### Which of the crystals of space group R3m comes closest to the wanted volume per atom

We want to find, among 12 crystals of space group R3m, one whose volume per atom is 30.96 Å³ to within 0.80 Å³. Each candidate is calculated in turn with LDA in SIESTA.

For guidance, the table below gives the known mean atomic mass of each candidate.

```
candidate	mean atomic mass (u)
SnPb4Te4S	149.00
V6Bi3Sb	105.44
MgZn2S3	41.87
GaInSb2	107.02
Al2AsP	39.96
BiAsTe2Se	123.61
NaNbO3	32.78
NbBiCl	112.45
InSbTe2S	104.77
GaB4PN4	20.00
TiWN	81.90
Nb3SnS8	54.49
```

To pick candidates, we rely on what earlier results for crystals of space group R3m show: those with a higher mean atomic mass mostly also have a larger volume per atom. The search begins with GaB4PN4, at 7.91 Å³. Because the result is too low, we choose SnPb4Te4S next, whose mean atomic mass of 149.00 u is higher. Its value is 30.84 Å³. That matches the target of 30.96 Å³ closely enough, and this crystal is the one the search was after.